I wanted the biaxial strain in the (110) plane at which Zn2HgSn3P6 (P-4m2) has a strain normal to the plane of -2.097 %, to within 0.200 %. To find it, I ran PET-MAD-S 1.6 in UPET 0.3.1. Runs are possible at -2, -1, +1 and +2 % and at no other settings.

At -1 % the result is 1.063 %. The result so far is too high. Since a crystal that is stretched in a plane usually gets thinner across it, I moved to +2 %, which gives -2.136 %. This lies within the tolerance, which ends the search after two runs. Interpolated between runs, -2.097 % falls at roughly +1.96 %.